Task: find which of 13 crystals that contain oxygen has an effective electron mass of 0.82 mₑ, within 0.05 mₑ. Effective electron mass is calculated one candidate at a time with optB86b-vdW in VASP. Crystal structures were relaxed beforehand with PBE.

The table lists the minimum direct gap of every candidate, taken from earlier calculations.

```
candidate,minimum direct gap (eV)
NaO (Immm),2.1
KScZr2O6 (Pmm2),3.4
PbBiSbO6 (P312),1.3
ScTaSi2O8 (I-4m2),3.8
Ta2O5 (C2/m),3.3
ScPb2BiO6 (Imm2),1.5
SnTe2O6 (Pa-3),3.3
BaSrTi2O6 (I4mm),1.8
Zr3HfO8 (Pmmm),3.4
BaCaTi2O6 (I4mm),2.1
AlBiO3 (R32),1.3
NaNbO3 (R3c),2.9
CsO (Immm),1.7
```

In earlier results for crystals that contain oxygen, the minimum direct gap and the effective electron mass mostly rise together. A candidate with a larger minimum direct gap is therefore expected to have a larger effective electron mass.

The first candidate is NaNbO3, with an effective electron mass of 1.04 mₑ. To bring the value down, NaO (minimum direct gap 2.1 eV, so smaller) is tried: 0.77 mₑ. With this result inside the tolerance, this crystal is the answer. The search ends.